Task: among 9 crystals of space group P-43m, find one with a Young's modulus of 72.9 GPa ± 6.0 GPa. Candidates are calculated one by one with PBEsol in VASP. Values of mean nearest-neighbour distance for the candidates are known from earlier calculations and are given in the following table.

| candidate | mean nearest-neighbour distance (Å) |
|---|---|
| Al3InN4 | 1.939 |
| MgBe3Te4 | 2.502 |
| Zn4TeO3 | 2.103 |
| Sc4Ni3PdSb4 | 2.633 |
| In4SbN3 | 2.293 |
| Hg3PbTe4 | 2.875 |
| NbV3Fe4Sb4 | 2.490 |
| Tl4SnS4 | 2.747 |
| Zr3TiPd4Sn4 | 2.701 |

The selection was guided by earlier results for crystals of space group P-43m, according to which those with a larger mean nearest-neighbour distance mostly have a lower Young's modulus.

1. Tl4SnS4 is calculated first: 11.4 GPa.
2. Too low. Next is MgBe3Te4, whose mean nearest-neighbour distance is smaller (2.502 Å). Result: 67.9 GPa.

This crystal is the one sought, and the search ends here.